Which of 12 crystals of space group P-6m2 that contain germanium has a maximum zone-centre phonon frequency without LO shift of 307.29 cm⁻¹, within 7.00 cm⁻¹? We calculate the maximum zone-centre phonon frequency without LO shift one candidate at a time with PET-OMat-S in UPET. We start from the mean nearest-neighbour distance of each candidate, which earlier calculations provide. These values appear in the table below.

| candidate | mean nearest-neighbour distance (Å) |
|---|---|
| TiCo6Si3Ge3 | 2.3797 |
| ZrWGe2 | 2.6296 |
| Pd2Ir2SiGe | 2.5448 |
| Pd4SiGe | 2.5711 |
| ZrCo6NiGe5 | 2.4450 |
| Ti2VCo2Ge | 2.4833 |
| CdNi2Cu2Ge | 2.4780 |
| MgNi4Ge | 2.4028 |
| NbCo6Si2Ge4 | 2.4115 |
| Ni2Ru2SiGe | 2.4259 |
| Ir4SiGe | 2.5356 |
| LaGePb | 3.0484 |

Among crystals of space group P-6m2 that contain germanium, a larger mean nearest-neighbour distance mostly goes with a lower maximum zone-centre phonon frequency without LO shift, according to earlier results. This guides which candidate we try.

The first candidate is Ni2Ru2SiGe, and its maximum zone-centre phonon frequency without LO shift comes out as 351.37 cm⁻¹.

Since the value is too high, we try Ir4SiGe, which has a larger mean nearest-neighbour distance (2.5356 Å). It gives 308.72 cm⁻¹.

So this crystal is the one we look for, found after two runs.